I wanted to know at which biaxial strain in the (10-10) plane the volume per atom of PtRh (R-3m) reaches 14.81 Å³, within 0.02 Å³. I answered this with calculations using SevenNet-l3i5 in SevenNet. Only the settings -4.5, -3, -1.5 and 0 % are open to calculation here.

A first calculation at 0 % gives 15.00 Å³. So far the value is too high. Since stretching a crystal usually gives it more volume, I moved to −3 %, which gives 14.64 Å³.

A straight line through the two latest runs points to about −1.6 %. The nearest available setting is −1.5 %, where I obtained 14.80 Å³. The result meets the target of 14.81 Å³ within the tolerance, so the search ends after three runs.